Goal: a Young's modulus of 165.4 GPa ± 10.0 GPa among 12 crystals of three elements. Candidates are calculated one by one (MACE-MPA-0, MACE). From earlier calculations, the candidates have the following volumes per atom.

| candidate | structure | volume per atom (Å³) |
|---|---|---|
| Sc2GeO5 | C2/c | 13.0 |
| Ga5P4N | R3m | 19.0 |
| Li3SbO4 | Pmn2_1 | 12.1 |
| Ga2CuO4 | spinel | 10.7 |
| LuBiO3 | P3m1 | 14.1 |
| ReWO6 | Pmma | 14.0 |
| Ta5Nb3C8 | R-3m | 11.3 |
| Pt3Te2Se4 | C2/m | 24.1 |
| LiTiO2 | R-3m | 9.4 |
| GaIn2N3 | Cm | 14.5 |
| Ga5SbAs4 | Cm | 24.8 |
| Cd4SeS3 | P-43m | 27.2 |

Earlier results for crystals of three elements show that those with a larger volume per atom mostly have a lower Young's modulus. This guides the choice. Start with Pt3Te2Se4: 46.6 GPa. The result is too low. Ga5P4N, with the smaller volume per atom of 19.0 Å³, follows and gives 101.1 GPa. A linear estimate places the target near a volume per atom of 13.0 Å³. Of the remaining candidates, Sc2GeO5 (13.0 Å³) is closest and yields 159.8 GPa. The answer is Sc2GeO5, at 159.8 GPa, found in three runs.